**Searching crystals that contain boron for a given minimum optical phonon frequency**

Which crystal, of 11 crystals that contain boron, reaches a minimum optical phonon frequency of 169 cm⁻¹, within 4 cm⁻¹? Candidates are calculated singly with MACE-MPA-0 in MACE 0.3.16.

Each candidate's bulk modulus is already known from earlier calculations, as listed below.

```
candidate  structure  bulk modulus (GPa)
B5AsP2N2          Cm                 187
B6Sb5As           Cm                 118
FeCoB2          Imma                 261
VMnB4           Pmmm                 251
Zr2BC         P4/mmm                 207
Sc5BN6           R32                 155
ScTaB4          Pmmm                 259
MnMoB2         I-4m2                 280
Hf4Cr2BN       P-3m1                  98
ZrHfSiB       P4/mmm                 142
Nb2BAs      P6_3/mmc                 203
```

Earlier results for crystals that contain boron suggest that a higher bulk modulus usually comes with a higher minimum optical phonon frequency. The search uses this. First: ScTaB4. Result: 192 cm⁻¹. Since the value is too high, VMnB4 is tried next for its lower bulk modulus of 251 GPa. It gives 177 cm⁻¹. Too high. Next comes Zr2BC, with a lower bulk modulus of 207 GPa. Result: 166 cm⁻¹. This is the crystal that was looked for, so the search ends.